Using PBE in VASP, runs on Ag2PdO2 (Immm) are made at several values of pressure until the mean nearest-neighbour distance comes to 2.1342 Å, within 0.0008 Å. No settings other than 0, 2, 4 and 8 GPa could be computed in this series.

The initial run at 0 GPa returned 2.1500 Å. It is known that pressure usually brings the atoms closer together. As the present value is too high, the search moved to 4 GPa, which gave 2.1427 Å. According to a linear estimate based on the last two runs, the target lies at about 8.7 GPa. The nearest possible setting is 8 GPa, and it gave 2.1340 Å. The target is thus met within the tolerance, and the search concludes.

For reference, all runs are collected in the following table in chronological order.

```
pressure (GPa)  mean nearest-neighbour distance (Å)
0                                            2.1500
4                                            2.1427
8                                            2.1340
```